**Finding the biaxial strain in the (11-20) plane that gives CdZnS2 (P3m1) the wanted volume per atom**

The question is at which biaxial strain in the (11-20) plane the volume per atom of CdZnS2 (P3m1) reaches 21.47 Å³, within 0.05 Å³. We answer it with Stillinger-Weber calculations in LAMMPS. Runs exist for -3, -2, -1 and 0 %. Those are the only settings we can pick from.

Starting at -3 %, the result is 21.35 Å³. The value so far is too low. We know that stretching a crystal usually gives it more volume, so the next setting should lie on the side that corrects this. That points to -2 %, which gives 21.61 Å³. Here we run out of settings. The target, 21.47 Å³, falls between the results for -3 % and -2 %, which sit next to each other in the list, yet both miss the tolerance. The nearest is -3 % with 21.35 Å³, and a linear estimate between them puts the target at roughly -2.5 %.